### Target effective electron mass among crystals of space group P4/mmm

The question is which of 8 crystals of space group P4/mmm has an effective electron mass of 0.354 mₑ, within 0.009 mₑ. The effective electron mass is calculated for one candidate at a time with PBEsol in Elk 10.4.9.

Values of minimum direct gap, known for each candidate from previous calculations, are summarised in the following table.

```
candidate  minimum direct gap (eV)
Tl2IBr                        1.48
K2IBr                         4.01
HfPbSO2                       1.40
ScInN2                        0.90
CaHfSO2                       2.65
BaHfSO2                       2.30
Cs2IBr                        4.00
NaAgBr2                       2.51
```

Among crystals of space group P4/mmm, a larger minimum direct gap has mostly been found together with a larger effective electron mass in earlier results. The choice of the next candidate was guided by this. For Tl2IBr, the first candidate, an effective electron mass of 0.311 mₑ is calculated. With the result below the target, NaAgBr2 is calculated next, as its minimum direct gap of 2.51 eV is larger. This yields 0.218 mₑ. The rule of thumb is not followed by NaAgBr2, whose result lies further from the target. Other factors than the minimum direct gap must play a part, and the search is continued. Since the value is too low, a larger minimum direct gap is looked for. Cs2IBr (4.00 eV) is chosen and gives 0.356 mₑ. The target of 0.354 mₑ is met within the tolerance, so this crystal is the one that was looked for.